This section reports on a search for the biaxial strain in the (0001) plane at which Zr2SN2 (P-3m1) attains a minimum direct gap of 1.542 eV, with a tolerance of 0.010 eV. All runs use PBE in SIESTA. Runs are possible at -1, 0, +1 and +2 % and at no other settings.

The initial run was made at 0 % and produced 1.610 eV. To determine the direction of change, given that the value is too high, a second run was made at −1 %. It produced 1.678 eV. On a straight-line estimate through the last two results, the target lies at about +1.0 %. The next run was therefore made at +1 %, the nearest possible setting, and gave 1.542 eV. This value agrees with the target of 1.542 eV within the tolerance, and the search ends here.